### Biaxial strain in the (001) plane needed for a target minimum direct gap in Zn8Te3Se3S2 (Pm)

Task: find the biaxial strain in the (001) plane at which the minimum direct gap of Zn8Te3Se3S2 (Pm) reaches 0.36 eV, within 0.02 eV. Calculations with PBE in Quantum ESPRESSO. Runs are available only at -4.5, -3, -1.5 and 0 %.

The first calculation, at 0 %, gives 0.48 eV. Result of the first run is above the target. That run already sat at the limit of the range, so the search can only move one way. -3 % gives 0.32 eV.

Target lies between the results at -3 % and 0 %. Next run at -1.5 %: 0.42 eV. Neither -3 % nor -1.5 % gives a value within tolerance, although the target of 0.36 eV lies between the two results and no setting exists between them. -3 % is nearer, at 0.32 eV. Interpolated setting for the target: about -2.4 %.